The task is to find, among 11 crystals that contain indium, one with a band gap of 0.608 eV, give or take 0.050 eV. Each candidate is calculated in turn with rSCAN in VASP. The crystal structures were relaxed beforehand with PBEsol.

The mean atomic mass of each candidate is known in advance, as the table shows:

| candidate | structure | mean atomic mass (u) |
|---|---|---|
| GaInAsP | P3m1 | 72.6 |
| Al3Ga3InAs7 | Cm | 66.4 |
| AlIn3As2P2 | Cm | 72.9 |
| AlInBiAs | Pmm2 | 106.4 |
| NaInO2 | R-3m | 42.5 |
| InAu4Sb | F-43m | 170.7 |
| Sc2InBN4 | P4/mmm | 33.9 |
| Ga3In2P5 | R3m | 59.4 |
| In3TlSb4 | P3m1 | 129.5 |
| AlInSbAs | Pmm2 | 84.6 |
| In2Sb2Te3Se3 | Imm2 | 109.3 |

Earlier results for crystals that contain indium show a pattern. Those with a higher mean atomic mass mostly have a smaller band gap. That helps steer the search.

We start with Al3Ga3InAs7. The calculation gives 1.307 eV. This is above the target. A candidate with a higher mean atomic mass should help, and AlInBiAs has one, at 106.4 u. Its result is 0.000 eV. By a linear estimate, the target sits at a mean atomic mass of about 87.8 u. The best match left is AlInSbAs, whose mean atomic mass is 84.6 u. The calculation gives 0.611 eV. That result is close enough to the target of 0.608 eV. The search ends with this crystal.